HgSe (zinc blende): shortest interatomic distance as controlled by compressive stress along x

Target: a shortest interatomic distance of 2.679 Å ± 0.002 Å for HgSe (zinc blende). The setting varied is compressive stress along x, and each run is an r2SCAN calculation in the unnamed plane-wave code. The available settings are limited to -5, -3, -1 and 0 GPa.

The first run, at −3 GPa, gives 2.702 Å. Too high so far. To establish the direction, a second point is taken at 0 GPa, which yields 2.678 Å. The value is accepted, being within the tolerance, and the search ends. An interpolation between the calculated points places exactly 2.679 Å at about −0.12 GPa.